Target: a longitudinal speed of sound of 5.466 km/s, within 0.100 km/s, among 10 crystals that contain lithium. Each candidate is calculated separately with PBEsol in the unnamed code. Table: volume per atom of the candidates, from earlier calculations.

| candidate | structure | volume per atom (Å³) |
|---|---|---|
| Li2HgSiSe4 | I-42m | 23.51 |
| Li6AsPO8 | Pm | 10.04 |
| LiCu2 | CdI2 type | 11.77 |
| LiCuBrCl | P3m1 | 20.83 |
| KLi3Tl2I3Br3 | Cm | 29.84 |
| Li2NbBiO6 | P4/m | 12.02 |
| Li2AlInSeS3 | P1 | 21.73 |
| Li2ScInO4 | I-4m2 | 10.47 |
| LiYGe | P6_3mc | 19.42 |
| Li2YSbTe2Se2 | P2/m | 25.19 |

Among crystals that contain lithium, a larger volume per atom mostly goes with a lower longitudinal speed of sound, according to earlier results. The choice of the next candidate follows this trend. Starting with Li2HgSiSe4 gives 3.380 km/s. The result is too low. Li2NbBiO6, with a smaller volume per atom of 12.02 Å³, follows and gives 6.369 km/s. The value is above the target. The next candidate, LiYGe, has a larger volume per atom (19.42 Å³) and gives 5.465 km/s. This is within the tolerance of the target, so this crystal is the one sought.